# Screening crystals of space group F-43m that contain oxygen for a target maximum zone-centre phonon frequency without LO shift

Of 10 crystals of space group F-43m that contain oxygen, which reaches a maximum zone-centre phonon frequency without LO shift of 1006.38 cm⁻¹ (tolerance 10.00 cm⁻¹)? Each candidate is calculated in turn with PBEsol in the unnamed plane-wave code. Volume per atom of each candidate, from earlier calculations:

| candidate | volume per atom (Å³) |
|---|---|
| TiNi4PbO8 | 10.83 |
| SiGe6O8 | 15.84 |
| TiNi4SnO8 | 10.51 |
| TiNi4SiO8 | 9.66 |
| BaSrTiNbO6 | 12.71 |
| TiNi4GeO8 | 9.97 |
| HfTiO4 | 26.89 |
| Cu6SiO8 | 14.67 |
| HfSnO4 | 29.42 |
| HfGeO4 | 25.26 |

Guide for the search: in crystals of space group F-43m that contain oxygen, earlier results pair a larger volume per atom mostly with a higher maximum zone-centre phonon frequency without LO shift.

First run on TiNi4GeO8: 712.43 cm⁻¹. Being below the target, this result points to a crystal with a larger volume per atom. HfGeO4, whose volume per atom is 25.26 Å³, gives 1010.27 cm⁻¹. The target was 1006.38 cm⁻¹, and this crystal meets it. Search stopped after two runs.